Which of the crystals that contain hafnium meets a target formation energy

This search looks for a formation energy of -0.67 eV/atom, within 0.10 eV/atom, among 10 crystals that contain hafnium, calculating one candidate at a time with PBEsol in VASP.

Earlier calculations provide these volumes per atom for the candidates:

```
candidate  structure  volume per atom (Å³)
ZrHfV2Si4         Pm                14.922
ScHfW2Mo2       Imm2                17.745
ZrHfSiC          R3m                15.496
Hf3VAlSi3         Pm                16.244
HfTi2MoO8       Cmmm                11.054
Hf3SnO8         Amm2                10.982
Li2HfF6        P-31m                10.867
Mg2HfSiO6         Cc                11.130
Hf3V2Al3    P6_3/mcm                17.021
Hf4C3N          R-3m                12.018
```

The choice draws on earlier results for crystals that contain hafnium: there, a larger volume per atom usually comes with a higher formation energy. Candidate one is Mg2HfSiO6, at -3.03 eV/atom. Below the target. Next is Hf3VAlSi3, whose volume per atom is larger at 16.244 Å³, giving -0.65 eV/atom. The search ends here. This crystal meets the target of -0.67 eV/atom.